Finding the biaxial strain in the (0001) plane that gives ZnS (P6_3mc) the wanted band gap

I want to find the biaxial strain in the (0001) plane at which ZnS (P6_3mc) has a band gap of 2.34 eV, to within 0.01 eV. The runs use PBE in SIESTA. For reference, the settings that can be run are -1.5, 0, +1.5 and +3 %. Values in between cannot be computed directly.

First run: at +3 %, the value is 1.99 eV. The starting point was the extreme setting, and the value it produced was too low. Because no setting lies further out, the remaining candidates are all on one side. Running +1.5 % gives 2.16 eV. From the last two runs, a linear estimate gives -0.1 %. The closest setting available is 0 %, and it gives 2.31 eV. Still short of the target in the same direction. The run at -1.5 % gives 2.34 eV. The target of 2.34 eV is now met within the tolerance, so the search ends after four runs.